Which of these 11 crystals of four elements reaches a volume per atom of 22.1 Å³, to within 0.7 Å³? To find out, we run optB88-vdW calculations in SIESTA, one crystal after another.

For every candidate the mean atomic mass is known in advance, as shown here.

| candidate | structure | mean atomic mass (u) |
|---|---|---|
| Ge2Bi4Te5Se3 | R3m | 132.6 |
| GaInTeSe2 | Cm | 94.0 |
| ZnCdSnO4 | Imma | 51.5 |
| BaMgFeH6 | F-43m | 24.8 |
| Ca2InAgSe4 | I-42m | 77.3 |
| Mn2CdHgS4 | P3m1 | 68.9 |
| TaBi2SbF2 | P-6m2 | 126.4 |
| Ba2TaIrO6 | P4/mmm | 74.4 |
| YScIn2N4 | Pmm2 | 52.4 |
| AlInSbP | Pmm2 | 73.6 |
| GaAsTeSe2 | Cm | 86.0 |

Previous results for crystals of four elements show volume per atom mostly increasing with mean atomic mass, so the candidates are chosen with that in mind.

We start with Ca2InAgSe4, which gives 31.8 Å³.

We need to come down, so we try BaMgFeH6, whose mean atomic mass of 24.8 u is lower. The calculation gives 10.8 Å³.

From the last two results, a linear estimate gives a mean atomic mass of about 53.0 u. YScIn2N4, at 52.4 u, is the closest remaining candidate, and the calculation gives 13.2 Å³.

The result is below the target. Next is Ba2TaIrO6, whose mean atomic mass is higher at 74.4 u, and it comes out at 13.8 Å³.

This is where the search stops. Judging by the results and the guiding rule, a matching crystal would have a mean atomic mass somewhere between 74.4 u and 77.3 u. Among the candidates not yet tried, none lies there. The closest result so far is 13.8 Å³, for Ba2TaIrO6.